To settle which share of S replaced by Te yields a lattice parameter c of 6.04 Å for PtS (P4_2/mmc), within 0.04 Å, a series of LDA calculations was run in Quantum ESPRESSO. Because runs can only be performed at 0, 25, 75 and 100 %, the question comes down to choosing among these settings.

The first run, at 100 %, gives 6.81 Å. The search began at the edge of the range, where the result turned out too high. That narrowed the options to settings on one side only, and the following run, with 25 %, gives 6.29 Å.

That moved in the right direction without quite getting there, and a run further on at 0 % gives 6.05 Å. That falls inside the tolerance, which brings the search to a close.

The following table brings all of the runs together, keeping the order in which they were done.

```
share replaced (%),c (Å)
100,6.81
25,6.29
0,6.05
```